Here the aim is to adjust the strain along [001] under uniaxial stress until the volume per atom of SnS2 (Fd-3m) comes within 0.010 Å³ of 23.314 Å³. Each run is a calculation with HSE06 in the unnamed code. The calculations can be carried out only at the following settings: -3.6, -2.4, -1.2 and 0 %.

Our starting point is 0 %, which gives 23.599 Å³. The value so far is too high. We know that stretching a crystal usually gives it more volume, so the next setting to try is -1.2 %. It gives 23.497 Å³. The last two runs define a straight line, which crosses the target at approximately -3.4 %. At the nearest available setting, -3.6 %, we obtain 23.313 Å³. The value agrees with the target of 23.314 Å³ within the tolerance, which concludes the search after three runs.

For reference, every run from the preceding steps is collected in the following table, in the order of execution.

| strain (%) | volume per atom (Å³) |
|---|---|
| 0 | 23.599 |
| -1.2 | 23.497 |
| -3.6 | 23.313 |